Finding a crystal with a chosen minimum direct gap among sheets that contain selenium

The aim is to find which of 8 sheets that contain selenium has a minimum direct gap of 0.795 eV, to within 0.030 eV. The minimum direct gap is calculated with rev-vdW-DF2 in Quantum ESPRESSO, one candidate at a time.

The table below gives the mean nearest-neighbour distance of each candidate, taken from earlier calculations.

| candidate | form | mean nearest-neighbour distance (Å) |
|---|---|---|
| GeSnSe2 | 4 layers | 2.642 |
| Hf3Se5S | single layer | 2.619 |
| WSe2 | parallel, Se over Se | 2.542 |
| Mo3TeSe5 | 2 layers | 2.556 |
| Sc2Ge2Se5 | single layer | 2.717 |
| GaIn3Se2S2 | single layer | 2.513 |
| SnSeS | 4 layers | 2.657 |
| ZrHf3Se8 | single layer | 2.679 |

In earlier results for sheets that contain selenium, a smaller minimum direct gap was mostly found where the mean nearest-neighbour distance was larger. This relation, limited to sheets that contain selenium, is used to select candidates. Beginning with ZrHf3Se8, the result is 0.552 eV. Too low, so the search moves to a smaller mean nearest-neighbour distance. GeSnSe2, at 2.642 Å, yields 0.881 eV. A linear estimate based on the last two results puts the required mean nearest-neighbour distance at about 2.652 Å. The nearest candidate left is SnSeS, with 2.657 Å, and the calculation gives 0.810 eV. Being within the tolerance, this crystal satisfies the search, and no further candidates are examined.